Target: minimum direct gap of CaF2 (fluorite) at 8.124 eV ± 0.020 eV. Variable: biaxial strain in the (110) plane. Method r2SCAN, program unnamed. Runs are available only at -3, -1.5, 0, +1.5 and +3 %.

Start at 0 %. Result: 8.293 eV. To see which way to go from a value that is too high, run at +3 %. It gives 7.972 eV. From a linear fit to the last two runs, target near +1.6 %. Closest setting +1.5 % gives 8.134 eV. The result is close enough to 8.124 eV. Search ends.